We are looking among 12 copper interstitials in crystals that contain nitrogen for one with a defect formation energy of 2.234 eV, give or take 0.100 eV. Candidates are calculated one by one with PBE in VASP. Earlier calculations give the following maximum shift of a host atom for each candidate.

```
candidate   crystal structure                             defect  max. shift of a host atom (Å)
Ge3N4                   I-43d  Cu interstitial, cell of 29 atoms                            0.4
Si2GeN4                P2_1/m  Cu interstitial, cell of 29 atoms                            0.1
La3Sc2InN6               P3m1  Cu interstitial, cell of 37 atoms                            0.7
SiGeN2O                    Cm  Cu interstitial, cell of 31 atoms                            0.2
Si3Ge3N8                  P-6  Cu interstitial, cell of 29 atoms                            0.3
ScAlIn4N6                  Cm  Cu interstitial, cell of 37 atoms                            0.7
GaAlN2                     Cm  Cu interstitial, cell of 37 atoms                            0.2
GaN                  wurtzite  Cu interstitial, cell of 37 atoms                            0.1
Al5InN6                    Cm  Cu interstitial, cell of 37 atoms                            0.2
ZnSiN2                    R3m  Cu interstitial, cell of 29 atoms                            0.2
ScAlN2                   P3m1  Cu interstitial, cell of 37 atoms                            0.2
AlGa5N6                    Cm  Cu interstitial, cell of 37 atoms                            0.1
```

Earlier results for copper interstitials in crystals that contain nitrogen show that a larger maximum shift of a host atom mostly goes with a lower defect formation energy. We use that to guide the choice.

1. For the first candidate, the Cu interstitial in Al5InN6, the defect formation energy is 5.771 eV.
2. That is too high, so we move to a crystal with a larger maximum shift of a host atom: the Cu interstitial in La3Sc2InN6, at 0.7 Å. It gives 2.202 eV.

That matches the target of 2.234 eV, and the search ends with this crystal.